At which pressure does the volume per atom of GaAlAs2 (P3m1) reach 20.61 Å³, within 0.10 Å³? To answer this I ran calculations with GFN1-xTB in tblite. As it stands, we can compute results at 0, 2, 4 and 8 GPa and at no other settings.

The first run, at 2 GPa, gave 22.13 Å³. It is known that pressure lowers the volume per atom. As the value was too high, the next run used 4 GPa, and the result was 21.57 Å³. The last two runs, joined by a straight line, suggest about 7.4 GPa. At 8 GPa, the nearest setting available, the result was 20.66 Å³. As this is within the tolerance, no further runs were needed. The search took three runs in total.

Below is a table of all the runs mentioned, kept in their original order.

```
pressure (GPa)  volume per atom (Å³)
2                              22.13
4                              21.57
8                              20.66
```